One candidate at a time, the transverse speed of sound of 10 crystals of space group I-4m2 is calculated with Stillinger-Weber in LAMMPS until one comes to 2.40 km/s within 0.03 km/s.

Listed below is the mean atomic mass of each candidate, known beforehand.

```
candidate,mean atomic mass (u)
Zn4CdS5,53.42
CdHg4S5,107.51
Cd3Se2S,87.87
ZnCd2Te2Se,104.06
ZnHg2Se3,117.25
Cd3TeS2,88.16
Cd2HgTe3,134.70
ZnHg2Te3,141.56
ZnHg2S3,93.79
Zn8Te4SeS3,75.54
```

Earlier results for crystals of space group I-4m2 show that those with a higher mean atomic mass mostly have a lower transverse speed of sound, which guides the choice.

The search starts with ZnHg2S3, which gives 1.80 km/s. Too low, so the search moves to a lower mean atomic mass and takes Zn8Te4SeS3, with 75.54 u. The result is 2.56 km/s. A linear estimate from the last two results places the target near a mean atomic mass of 79.38 u. The closest remaining candidate is Cd3Se2S, at 87.87 u, which gives 2.50 km/s. The last result is too high, so a crystal with a higher mean atomic mass comes next: Cd3TeS2, at 88.16 u. It gives 2.39 km/s. That matches the target of 2.40 km/s within the tolerance, so this is the crystal looked for, found after four runs.